# Matching a required defect formation energy within a set of indium vacancies

Here is a search problem. Which of these 8 indium vacancies has a defect formation energy of 2.0 eV to within 0.1 eV? We answer it with MACE at the MACE-MPA-0 level, one candidate after another.

We start from the outward shift of the neighbours of the candidates, which earlier calculations provide:

```
candidate	crystal structure	defect	mean outward shift of neighbours (Å)
In4SbP3	P3m1	In vacancy (site 3 of 4), cell of 31 atoms	-0.2
Zn2InCuSe4	I-42m	In vacancy, cell of 31 atoms	-0.1
AlGa3In2As6	Cm	In vacancy (site 2 of 2), cell of 35 atoms	-0.4
GaInTe2	–	In vacancy (site 2 of 2), sheet, cell of 35 atoms	0.1
Y3InC	Pm-3m	In vacancy, cell of 34 atoms	0.1
Al3InO6	R3	In vacancy, cell of 39 atoms	0.1
In4As3P	R3m	In vacancy (site 4 of 4), cell of 31 atoms	-0.3
AlIn5As6	P3m1	In vacancy (site 4 of 5), cell of 35 atoms	-0.4
```

Earlier results for indium vacancies show that those with a larger outward shift of the neighbours mostly have a higher defect formation energy. We use this to guide the choice.

As a first try we take the In vacancy in Al3InO6. The calculated defect formation energy is 6.9 eV. Since the result exceeds the target, the next candidate has a smaller outward shift of the neighbours. This is the In vacancy in AlGa3In2As6 (-0.4 Å), which gives 2.0 eV. This crystal fits the target, and the search is done.